At which pressure does the lattice parameter b of V2O5 (Pmmn) come to 11.607 Å, within 0.001 Å? Calculations with PBE+D3(BJ) in the unnamed plane-wave code answer this. For this exercise, the available settings are limited to 0, 0.5, 1 and 2 GPa.

At 0 GPa, the first run gives 11.595 Å. Since the starting setting was an extreme one and its result came out too low, the search can only move in one direction. Trying 1 GPa gives 11.607 Å. The target of 11.607 Å is now met within the tolerance, and the search is complete.